PBE+D3(BJ) calculations in GPAW 26.7.0, one candidate at a time, are used to find which of 14 crystals that contain hafnium has a formation energy of -3.179 eV/atom to within 0.040 eV/atom.

The mean atomic mass is already known for every candidate:

```
candidate          mean atomic mass (u)
ZrHf2Se6 (C2/m)                  102.45
Hf2Se3S (C2/m)                   104.33
HfSnS4 (P2/m)                     70.91
ZrHf2Se2S4 (C2/m)                 81.60
HfSe2 (Pa-3)                     112.14
HfMo3S8 (P-6m2)                   60.24
HfTi3S8 (P-3m1)                   48.21
Hf3Ta2Se8S2 (Cm)                 106.22
Hf3TiSe8 (C2/m)                  101.26
HfPt2Te5Se (P3m1)                142.85
HfSeS (P-6m2)                     96.51
ZrHfTi2O8 (Pmm2)                  41.12
Zr2HfSe6 (C2/m)                   92.75
HfVSnTe6 (P3m1)                  123.75
```

In earlier results for crystals that contain hafnium, mean atomic mass and formation energy mostly rise together: a higher mean atomic mass goes with a higher formation energy. The next candidate is chosen on that basis.

Hf2Se3S is calculated first and gives -1.425 eV/atom.

Above target. Next is ZrHfTi2O8, with a lower mean atomic mass of 41.12 u: -3.169 eV/atom.

That is within the tolerance around the target of -3.179 eV/atom, so this crystal is the answer. The search took two runs.